Which of these 9 crystals with the cubic perovskite structure has an elastic constant C44 of 46.9 GPa, within 7.0 GPa? To find out, we calculate the elastic constant C44 candidate by candidate, with MACE-MPA-0 in MACE.

For reference, we list the formation energy of each candidate. These values come from earlier calculations.

```
candidate  formation energy (eV/atom)
BaSiO3                         −2.581
SrGeS3                         −0.770
CaSiO3                         −2.945
CaTaO3                         −2.920
CsNbO3                         −2.337
BaNbO3                         −2.914
CdPbO3                         −0.599
NaNbO3                         −2.555
BaTiO3                         −3.219
```

Among crystals with the cubic perovskite structure, a higher formation energy has mostly gone together with a lower elastic constant C44 in earlier results. This helps us decide which candidate to try next. We start the search with CdPbO3 and obtain 13.7 GPa. The result is below the target. We therefore choose a candidate with a lower formation energy, namely SrGeS3 at −0.770 eV/atom, and obtain 15.6 GPa. Since the value is too low, the next candidate should have a lower formation energy. We take CsNbO3, with −2.337 eV/atom, which gives 99.4 GPa. So the search ends without a match. Taking the results so far together with the rule that guided the search, the crystal we want should have a formation energy between −2.337 eV/atom and −0.770 eV/atom, yet none of the candidates we have not tried falls in that range. The closest we came was SrGeS3, at 15.6 GPa.